Tuning the minimum direct gap of HfTiO4 (I-4m2) by pressure

The question is: what pressure brings the minimum direct gap of HfTiO4 (I-4m2) to 3.025 eV, to within 0.010 eV? The calculations use PBE+U in SIESTA. The available settings are 0, 5, 10 and 15 GPa. Values between them cannot be run.

Run 1 is at 0 GPa and gives 2.890 eV. The result of the first run, made at the edge of the range of settings, was below the target. This leaves settings on one side only. Of these, 5 GPa is run next, with the result 2.966 eV. A straight line through the last two runs reaches the target at about 8.9 GPa. The nearest available setting is 10 GPa, and it gives 3.029 eV. This lies within the tolerance around the target, and the search is complete after three runs.

The runs described in this section appear in the table below, in the order in which they were carried out.

| pressure (GPa) | minimum direct gap (eV) |
|---|---|
| 0 | 2.890 |
| 5 | 2.966 |
| 10 | 3.029 |